Target mean nearest-neighbour distance for Ti2AlCuO6 (R3): a scan over biaxial strain in the (0001) plane

The aim is to find the biaxial strain in the (0001) plane at which the mean nearest-neighbour distance of Ti2AlCuO6 (R3) reaches 1.920 Å, within 0.002 Å. Calculations with r2SCAN in the unnamed plane-wave code answer this. Calculations could be carried out at -1.2, 0, +1.2 and +2.4 % and at no other settings.

We begin at 0 %. The result is 1.898 Å. The value obtained so far is too low. Since stretching a crystal usually moves its atoms apart, the search moves to +1.2 %. This run gives 1.909 Å.

The last two runs suggest, on a straight line, a setting of about +2.4 %. The closest available choice is +2.4 %, which gives 1.920 Å. The result falls within the tolerance. In total, the search took three runs.